### Biaxial strain in the (001) plane needed for a given volume per atom of K2Na2I2O (I4/mmm)

The question is at which biaxial strain in the (001) plane the volume per atom of K2Na2I2O (I4/mmm) reaches 31.99 Å³, within 0.08 Å³. Calculations with PBEsol in VASP answer it. Runs are available only at 0, +1.2, +2.4 and +3.6 %.

At 0 %, the first run gives 30.36 Å³. So far the result is too low. Because stretching a crystal usually gives it more volume, the search moved to +2.4 %. That run gave 31.45 Å³. The last two runs, joined by a straight line, point to about +3.6 %. The next run is at +3.6 %, the nearest setting. It gives 32.00 Å³. This is within the tolerance of the target, so the search stops.